Target: a lattice parameter a of 4.1670 Å for In2SbP (P-4m2), to within 0.0100 Å. Variable: share of In replaced by Al. Calculations: PBEsol, VASP. Calculations are available only at 0, 25, 50, 75 and 100 %.

An initial calculation at 50 % gives 4.2371 Å.

The result lies above the target. To find out which way the value moves, a run at 75 % is made, giving 4.1715 Å.

This satisfies the tolerance for the target value 4.1670 Å, and the search ends after two runs.